Among 12 crystals of space group P3m1, the search looks for a mean nearest-neighbour distance of 2.7171 Å, allowing 0.0300 Å. Each candidate is calculated separately with PET-OMat-S in UPET. Known beforehand for all candidates is the mean atomic mass, given here:

| candidate | mean atomic mass (u) |
|---|---|
| MnFePd9Pt | 105.30 |
| Al4In4Sb5As3 | 87.55 |
| TiSnPbC | 96.45 |
| TaSi7C8 | 29.60 |
| Hf2NbMoN4 | 75.23 |
| B2PN | 16.65 |
| AgAuSn2 | 135.56 |
| Mg4SiSn3As8 | 67.55 |
| Si3Pb2C5 | 55.87 |
| SiGe15 | 69.85 |
| ZrCdSbN | 84.85 |
| Ge13Sn3 | 81.27 |

Previous results on crystals of space group P3m1 indicate that the mean nearest-neighbour distance is mostly larger when the mean atomic mass is higher. This trend directs the search.

1. The first candidate is TaSi7C8. Its mean nearest-neighbour distance comes out as 1.9121 Å.
2. Since the value is below the target, the search moves to a higher mean atomic mass. TiSnPbC, at 96.45 u, yields 2.2808 Å.
3. Too low. A crystal with a higher mean atomic mass is chosen, AgAuSn2 (135.56 u), and gives 2.8482 Å.
4. The result exceeds the target. Next comes MnFePd9Pt, whose mean atomic mass is lower at 105.30 u. Result: 2.7303 Å.

The search ends with this crystal.